In this example we have 10 crystals of space group Pmm2 and want to find one whose transverse speed of sound is 2.193 km/s, within 0.070 km/s. The transverse speed of sound is calculated for one candidate at a time, using PET-OMat-S in UPET. For each candidate the mean atomic mass is known in advance, as the following table shows.

| candidate | mean atomic mass (u) |
|---|---|
| Ti2TaVSi4 | 55.0 |
| CoNiCu2 | 61.2 |
| NiCu5Sn2 | 76.7 |
| AlGaInP3 | 50.7 |
| VWN2 | 65.7 |
| Hf3Ta5N8 | 97.0 |
| MgZnCd2Te4 | 103.1 |
| Ni3Cu3Sb2 | 76.3 |
| MnFeCoNi | 57.1 |
| AgPtW2 | 167.7 |

To choose among the candidates, we rely on earlier results for crystals of space group Pmm2. In those, a higher mean atomic mass has mostly been accompanied by a lower transverse speed of sound.

The first candidate is MnFeCoNi, and the calculation gives a transverse speed of sound of 3.428 km/s. The result is too high. Following our rule, we turn to MgZnCd2Te4, which has a higher mean atomic mass of 103.1 u, and obtain 1.678 km/s. From a linear estimate based on the last two results, the target lies at a mean atomic mass of about 89.6 u. Among those left, Hf3Ta5N8 is nearest (97.0 u) and gives 3.352 km/s. At this point the search has come to an end without a match. Judging from the results so far and the rule that guided the search, the crystal we are looking for should have a mean atomic mass between 97.0 u and 103.1 u. However, none of the candidates we have not yet tried falls in that range, so there is nothing left to test. The closest result we obtained was that of MgZnCd2Te4, at 1.678 km/s, after three runs in total.